This search looked for the biaxial strain in the (11-20) plane that brought the electron mean free path at 300 K of NbB2 (P6/mmm) to 7.0 nm, within 0.1 nm, using PBEsol calculations in the unnamed plane-wave code. No runs were possible at settings other than -1, 0, +1 and +2 %.

At −1 %, the first result was 8.4 nm. Starting from an extreme setting gave a value that was too high. With every remaining setting on one side, 0 % was tried next, and the result was 7.7 nm. From the last two runs, a linear estimate placed the target near +1.0 %. The closest setting that could be used was +1 %, where the value was 7.0 nm. The result matched the target of 7.0 nm within the tolerance, and no further runs were made.